This entry records a search among 11 crystals that contain aluminium for a band gap of 3.77 eV, within 0.10 eV. I run HSE06@PBE in GPAW 26.7.0 for one candidate at a time. Before these calculations I relaxed the structures with r2SCAN.

The candidates and their mean atomic masses, which are already known:

```
candidate      structure  mean atomic mass (u)
InAlN2             I-42d                  42.5
Al4As3P             Pmm2                  45.5
ZrZnAl2N4             Pm                  33.3
AlAgW2O8            P2/c                  52.5
AlGa4BN6            P3m1                  33.4
Al3GaIn4N8          P3m1                  45.1
Al6Sb3AsP2            Cm                  55.3
Sr2NbAlO6          Fm-3m                  39.1
AlGa4As5             R3m                  68.0
AlSb         zinc blende                  74.4
Al3Ga3SbAs5           Cm                  65.5
```

The choice is guided by earlier results for crystals that contain aluminium, where a higher mean atomic mass has mostly come with a smaller band gap.

1. The first run, on InAlN2, gives 2.49 eV.
2. The result is too low. Next is ZrZnAl2N4, whose mean atomic mass is lower at 33.3 u, and it gives 3.73 eV.

That matches the target of 3.77 eV, so the search ends here after two runs.